The question here is which strain along [0001] under uniaxial stress sets the transverse strain of PbTe (NiAs type) to −0.380 %, within 0.080 %, and we answer it with r2SCAN calculations in VASP 6.6.1. The available settings are -2, -1, +1 and +2 %, and no others.

A first calculation at +2 % gives −0.776 %.

The current result is too low. It is known that a crystal that is stretched in one direction usually shrinks across it. The search accordingly steps to −1 %, where the value becomes 0.373 %.

From a linear estimate through the last two runs, the target lies at about +1.0 %. The closest setting we can use is +1 %, which gives −0.397 %.

This lies within the tolerance of the target, so the search ends.